### Screening crystals that contain indium for a target band gap

This search identifies, among 10 crystals that contain indium, a crystal whose band gap equals 1.359 eV within 0.060 eV, calculating one candidate at a time (revPBE, GPAW 26.7.0). Before these calculations, each structure was relaxed with PBEsol.

Each candidate's mean atomic mass is available beforehand:

| candidate | mean atomic mass (u) |
|---|---|
| LaIn6 (P4/nbm) | 118.26 |
| In6Sb2AsP3 (Pm) | 91.69 |
| LiInW2O8 (C2/c) | 51.45 |
| GaInBN3 (Cm) | 39.56 |
| YIn2BiO6 (P-3m1) | 62.35 |
| Ga5InP6 (Cm) | 54.11 |
| In3SbAs2 (P3m1) | 102.68 |
| InFe2 (Cmmm) | 75.50 |
| In2CdSe4 (I-4) | 93.99 |
| GaInN2 (Cm) | 53.14 |

For crystals that contain indium, earlier results link a higher mean atomic mass mostly to a smaller band gap. This guides the selection.

1. For Ga5InP6, the first candidate, the band gap is 1.560 eV.
2. The result exceeds the target. Next is YIn2BiO6, with a higher mean atomic mass of 62.35 u, which yields 1.396 eV.

This crystal fulfils the requirement, and the search is complete after two runs.